The aim is to find, among 10 crystals of space group P3m1, one with an effective hole mass of 0.454 mₑ within 0.020 mₑ. Candidates are calculated one by one using PBE in the unnamed plane-wave code. Values of band gap from earlier calculations are available for all candidates:

```
candidate     band gap (eV)
LaGd3S6                1.16
Ga5In3N8               0.31
CsAu3SbCl              0.73
CsAu3PCl               0.59
YAlP2                  1.34
CsAu3AsCl              0.61
Al3Ga2InN6             1.27
CdS                    1.06
Zn2CdHgS4              0.68
Mg2Zn3CdSe5S           1.11
```

In earlier results for crystals of space group P3m1, crystals whose band gap is larger mostly have an effective hole mass that is larger as well. This trend steers the search. The calculation for Zn2CdHgS4, the first candidate, yields an effective hole mass of 0.322 mₑ. Since the value is too low, CsAu3SbCl is tried next because of its larger band gap of 0.73 eV. Its result is 0.322 mₑ. As the value falls short of the target, a crystal with a larger band gap is chosen next. This is Mg2Zn3CdSe5S, at 1.11 eV, and the result is 0.443 mₑ. The value is close enough to 0.454 mₑ, so this is the crystal required.